**Finding the pressure at which HfSiC2 (P3m1) reaches a target lattice parameter c**

The question here is at which pressure the lattice parameter c of HfSiC2 (P3m1) reaches 5.3207 Å, within 0.0030 Å. Calculations with PBEsol in SIESTA are used to answer it. Within this work, runs are possible at 0, 2, 4 and 6 GPa and at no other settings.

The first run, at 6 GPa, gives 5.2797 Å. It is known that pressure usually shortens the lattice parameters. With the present value too low, the next run therefore uses 4 GPa, which yields 5.3001 Å.

Drawing a straight line through the last two results puts the target at about 2.0 GPa, so the next run is at 2 GPa, the nearest setting available. It gives 5.3222 Å. The tolerance is satisfied at this point, which concludes the search.